We are given 14 crystals of space group I-4m2. We look for one whose Young's modulus equals 115.8 GPa to within 10.0 GPa. Each candidate is calculated separately with MACE-MPA-0 in MACE 0.3.16.

Before starting, we collect the mean nearest-neighbour distance of each candidate. These results come from earlier calculations and appear in the table below.

```
candidate   mean nearest-neighbour distance (Å)
Al3Ga4As6P                               2.4594
AlIn2AsP2                                2.5097
Mg3Te2S                                  2.6683
Cd3Te2S                                  2.7415
YSc2InN4                                 2.2600
AlGa2P3                                  2.3813
Ga2AgAsSe2                               2.5156
Si5GeC4                                  1.9507
Cu2PtRh                                  2.6585
Th2SiGeO8                                1.8275
AlB2N3                                   1.6552
Al5SbAs2P2                               2.4436
Cd5TeSe4                                 2.7219
ZrCoMoSi2                                2.4781
```

For crystals of space group I-4m2, earlier results link the mean nearest-neighbour distance to the Young's modulus. A larger mean nearest-neighbour distance mostly comes with a lower Young's modulus. The search follows this trend.

1. Step 1: calculate AlIn2AsP2. The result is 80.1 GPa.
2. The last result lies below the target. We pick AlGa2P3, since its mean nearest-neighbour distance of 2.3813 Å is smaller. Its result is 109.1 GPa.

This is within the tolerance. So this crystal is the one we were looking for.